This search looks for the share of Ti replaced by V that gives TiN (rock salt) a lattice parameter a of 4.1638 Å, to within 0.0060 Å. Each run is a SevenNet-l3i5 calculation in SevenNet. The possible settings are 0, 25, 50, 75 and 100 %. Values between them were not calculated.

The first run is made at 0 %. The result is 4.2509 Å. A result that is too high at an extreme setting leaves settings on one side only. The search therefore continued with 25 %. This run gave 4.2298 Å. The value moved toward the target but did not reach it. So 75 % is tried next. It gives 4.1620 Å. The value is within the tolerance of the target, so the search stopped. An interpolation between the runs places exactly 4.1638 Å at about 73.7 %.

All runs are given in the following table. They appear in the order in which they were made.

```
share replaced (%)   a (Å)
0                   4.2509
25                  4.2298
75                  4.1620
```